The aim is to find, among 17 crystals that contain titanium, one with a density of states near the Fermi level of 0.313 states/eV per atom, within 0.030 states/eV per atom. We calculate the density of states near the Fermi level for one candidate at a time with PBEsol in GPAW 26.7.0. The mean nearest-neighbour distance of every candidate is already known from earlier calculations:

```
candidate       structure  mean nearest-neighbour distance (Å)
TiSnS4               Cmmm                               2.4243
Ti3NiSi4               Pm                               2.4325
TiAl2               P-3m1                               2.8152
TiAl2Ni            Pmc2_1                               2.6205
Ti2TaPtSi4           Pmmm                               2.5393
Ti2Ru        antifluorite                               2.5714
TiGeSb             P4/nmm                               2.7166
TiVO4               I-4m2                               1.9147
HfTiCN             P4/mmm                               2.2043
TiWO4                Cmmm                               1.9705
TiTaW2               P4mm                               2.7328
TiMoSi2              R-3m                               2.4939
Ti5Ru3             P4/mmm                               2.6250
Ti2Nb2Cu5Ag          P4mm                               2.6143
TiCoSi              P-62m                               2.3933
TiAlMoC             P-3m1                               2.2620
Zr2TiNbSi4             Pm                               2.5335
```

Among crystals that contain titanium, a larger mean nearest-neighbour distance has mostly gone with a higher density of states near the Fermi level in earlier results, and the search uses that as a guide.

A first calculation for Ti5Ru3 gives a density of states near the Fermi level of 0.701 states/eV per atom. Too high. We move to a smaller mean nearest-neighbour distance and try TiAlMoC (2.2620 Å), which gives 0.309 states/eV per atom. This is the crystal the search was after, found after two runs.